At what strain along [010] under uniaxial stress does the volume per atom of HfTiGe2O8 (Pmm2) come to 11.29 Å³? A result within 0.01 Å³ is accepted, and each run is made with PET-OMat-S+D3(BJ) in UPET 0.3.1. Only a limited set of settings is available for the calculations, namely 0, +1, +2 and +3 %.

At 0 %, the calculation yields 11.24 Å³. The next setting is fixed by the observation that stretching a crystal usually gives it more volume. As the present value is too low, the run is made at +2 %. It gives 11.34 Å³.

From a linear estimate based on the last two results, the target should be reached near +1.0 %. The run is therefore made at +1 %, the closest setting available, and 11.30 Å³ is obtained. The result agrees with the target within the tolerance, so the search is stopped after three runs.